We're looking through 11 crystals of space group I4/mmm for a density of 5.619 g/cm³, with a tolerance of 0.400 g/cm³. The density of each candidate is calculated with PET-OMat-S in UPET 0.3.1 as we go. The table gives the mean atomic mass for all the candidates, known beforehand.

| candidate | mean atomic mass (u) |
|---|---|
| Be12Pt | 23.33 |
| Pt5Rh3 | 160.52 |
| CeGa2Ir2 | 132.80 |
| LiTi2 | 34.22 |
| Nb8Cr | 88.36 |
| Ta3Mo2 | 146.95 |
| V8Cr | 51.06 |
| CaMnPb2 | 127.35 |
| Y2CuO4 | 43.62 |
| Co2Ag | 75.25 |
| Mg3SeS2 | 36.00 |

Going by earlier results for crystals of space group I4/mmm, those whose mean atomic mass is higher mostly have a density that is higher. That steers the next pick. Starting with CeGa2Ir2, we get a density of 11.923 g/cm³. The value is too high. A crystal with a lower mean atomic mass is taken next, Co2Ag (75.25 u), and gives 9.422 g/cm³. That is too high, so a crystal with a lower mean atomic mass comes next: LiTi2, with a mean atomic mass of 34.22 u. It gives 3.141 g/cm³. A linear estimate from the last two results suggests a mean atomic mass of roughly 50.41 u. The nearest remaining candidate is V8Cr, with 51.06 u, and it gives 6.420 g/cm³. Drawing a straight line through these two points, the target falls near a mean atomic mass of 46.95 u. Closest among the remaining crystals is Y2CuO4 (43.62 u), which gives 5.768 g/cm³. So this is the crystal we were looking for.